Screening crystals of space group R3m that contain oxygen by band gap

We calculate the band gap of 8 crystals of space group R3m that contain oxygen with TPSS in VASP 6.6.1, one candidate at a time, until one comes within 0.080 eV of 2.043 eV. Structure relaxation was done in an earlier step, using r2SCAN.

The following table gives the mean atomic mass of each candidate, known before the search starts.

```
candidate,mean atomic mass (u)
RuBiO3,72
SrHfO2,75
ScGe3H3O6,28
SrZrO2,53
TiBiO3,61
ScZn3InO6,41
BiFeO3,63
ScBiO3,60
```

In earlier results for crystals of space group R3m that contain oxygen, the band gap was mostly smaller where the mean atomic mass was higher. We use that to pick the next candidate.

First up is RuBiO3. The calculation gives a band gap of 0.000 eV.

We need to go up, so we try ScZn3InO6, whose mean atomic mass of 41 u is lower. The calculation gives 1.154 eV.

Too low, so we pick a candidate with a lower mean atomic mass. ScGe3H3O6 has 28 u and gives 2.051 eV.

Since the value is within the tolerance, this is the crystal the search was meant to find.